ScSbTeSe2 (single layer): mean nearest-neighbour distance against biaxial strain in its plane

At which biaxial strain in its plane does the mean nearest-neighbour distance of ScSbTeSe2 (single layer) reach 2.8162 Å, to within 0.0010 Å? Calculations with rSCAN in VASP answer this. Runs are possible only at 0, +0.5, +1 and +2 %.

At 0 %, the first calculation gives 2.8106 Å. So far the result is too low. It is known that stretching a crystal usually moves its atoms apart. The search therefore moves to +1 %, which gives 2.8208 Å.

A straight line through the last two runs reaches the target at about +0.55 %. The nearest available setting, +0.5 %, gives 2.8158 Å. This is close enough, and the search ends.